Adjusting strain along [001] under uniaxial stress to reach a chosen uniaxial stress for CoNi6Cu (P4/mmm)

Aim: find the strain along [001] under uniaxial stress at which CoNi6Cu (P4/mmm) has a uniaxial stress of -1.33 GPa, within 0.30 GPa. The runs use PBEsol in VASP 6.6.1. For reference, the available settings are -1.6, -0.8, +0.8 and +1.6 %, and no others.

The first run, at +0.8 %, gives 1.42 GPa.

Current result too high. Physically, more stretching needs more tensile stress. That points towards -0.8 %, which returns -1.37 GPa.

That is near enough to -1.33 GPa. Search finished after two runs.

Between the runs, an interpolation puts the exact value of -1.33 GPa at about -0.777 %.